To find the pressure at which MgCu4Sn (F-43m) has a volume per atom of 12.707 Å³ (within 0.090 Å³), I ran RPBE+D3 calculations in VASP. Calculations can only be done at 0, 4, 8 and 16 GPa.

The first run, at 4 GPa, gives 13.901 Å³.

So far the value is too high. The next setting follows from the fact that pressure lowers the volume per atom, which points to 16 GPa. Its result is 12.742 Å³.

That meets the target within the tolerance, and the search ends there.